# Screening of gallium-doped crystals that contain nitrogen by change in volume per atom

The change in volume per atom was to come to 2.770 %, within 0.100 %, for one of 9 gallium-doped crystals that contain nitrogen. The candidates were calculated singly with PET-OMat-S in UPET.

The candidates, with their distance to the site's neighbours from earlier calculations, were as follows.

| candidate | crystal structure | defect | mean distance to neighbours (Å) |
|---|---|---|---|
| InN | wurtzite | Ga-doped, cell of 36 atoms | 2.013 |
| GeN2 | Pa-3 | Ga-doped, cell of 24 atoms | 2.077 |
| Sc2AlN3 | Cmcm | Ga-doped, cell of 24 atoms | 2.225 |
| Mg2SiSnN4 | I-4 | Ga-doped, +3% biaxial strain in the (001) plane, cell of 32 atoms | 1.965 |
| SiGe4SnN8 | C2/m | Ga-doped, cell of 28 atoms | 1.983 |
| Ge2SiN4 | Cc | Ga-doped, cell of 28 atoms | 1.910 |
| Sc2AlInN4 | I-4m2 | Ga-doped, cell of 32 atoms | 2.257 |
| In6PN5 | Cm | Ga-doped, cell of 36 atoms | 2.108 |
| B2PN | R3m | Ga-doped, cell of 52 atoms | 1.874 |

Previous results for gallium-doped crystals that contain nitrogen indicated that the change in volume per atom mostly fell as the distance to the site's neighbours rose, those with a larger distance to the site's neighbours having a smaller change in volume per atom. The search followed this.

For Ga-doped In6PN5, the first candidate, the change in volume per atom came out as -1.502 %. The value was below the target. A smaller distance to the site's neighbours was needed, and Ga-doped B2PN, at 1.874 Å, gave 2.721 %. Its result matched 2.770 % within the tolerance, which made it the crystal looked for.